We look for the biaxial strain in the (0001) plane that brings the effective hole mass of Si7SnC8 (R3m) to 1.35 mₑ, to within 0.03 mₑ, calculating with GFN1-xTB in tblite. The geometries were not relaxed in this step, but earlier with PBE. Only the settings -1, -0.5, 0, +0.5 and +1 % were available for the calculations.

At 0 %, the first calculation gives 1.57 mₑ. The value is above the target. With only one run we cannot tell which direction helps, so we try -0.5 % as well, which gives 1.43 mₑ. A straight line through the last two runs reaches the target at about -0.79 %. The nearest available setting is -1 %, which gives 1.36 mₑ. That is close enough to the target of 1.35 mₑ, and the search stops after three runs.